The question is at which biaxial strain in the (11-20) plane the minimum direct gap of AlCuO2 (P6_3/mmc) reaches 2.54 eV, within 0.01 eV. It is answered by calculations with WC in SIESTA. At settings other than -3.6, -2.4, -1.2 and 0 %, no runs could be done.

The calculation at -2.4 % serves as a starting point and gives 2.57 eV. The value lies above the target. To establish the direction of change, a further run is made at 0 %, which yields 2.62 eV. By a linear estimate based on the last two runs, the target lies at about -3.8 %. The next run is therefore at -3.6 %, with the result 2.54 eV. The result 2.54 eV at -3.6 % lies within the tolerance. The search ends after three runs.